# Search over biaxial strain in the (100) plane for a set density of Si3Ge4Sn3 (Cm)

Si3Ge4Sn3 (Cm): which biaxial strain in the (100) plane gives a density of 4.713 g/cm³, to within 0.008 g/cm³? Calculations with GFN1-xTB in tblite should answer this. Possible settings for the runs: -1.6, -0.8, 0, +0.8 and +1.6 % only.

The first calculation, at +1.6 %, comes out at 4.617 g/cm³. As the value is too low and stretching a crystal usually lowers its density, the search moves to +0.8 %. This gives 4.656 g/cm³. Drawing a straight line through the last two points puts the target near −0.37 %. The closest setting on offer is 0 %. Result: 4.695 g/cm³.

The change was in the right direction but too small. Continued to −1.6 %, which gives 4.776 g/cm³. Since −1.6 % and 0 % bracket the target, tried −0.8 %, which lies between them. It gives 4.736 g/cm³. Result: no setting found. −0.8 % and 0 % bracket the target of 4.713 g/cm³ but both miss it by more than the tolerance, and no setting lies between them. Best is 0 % (4.695 g/cm³). Linear estimate for the target: about −0.35 %.